## Screening crystals that contain gadolinium for a target band gap

Among 8 crystals that contain gadolinium, one with a band gap of 1.05 eV to within 0.10 eV is sought. Candidates are calculated one after another, using PBEsol in the unnamed plane-wave code. The candidates and their known mean atomic mass are listed below.

| candidate | mean atomic mass (u) |
|---|---|
| GdAg2 (I4/mmm) | 124 |
| GdHO2 (P2_1/m) | 48 |
| GdPd3 (Pm-3m) | 119 |
| GdN (Imm2) | 86 |
| Gd2O3 (P-3m1) | 72 |
| GdMn (CsCl type) | 106 |
| GdN (rock salt) | 86 |
| GdN (zinc blende) | 86 |

For crystals that contain gadolinium, earlier results indicate that the band gap is mostly smaller where the mean atomic mass is higher. This trend is used to select the next candidate. The search begins with Gd2O3, which gives 2.97 eV. Since the value exceeds the target, the search moves to a higher mean atomic mass and takes GdMn (106 u). Its result is 0.00 eV. As the result lies below the target, GdN (Imm2) is chosen next for its lower mean atomic mass of 86 u. It yields 1.05 eV. With this result the target of 1.05 eV is met within the tolerance, and the search among the crystals ends here.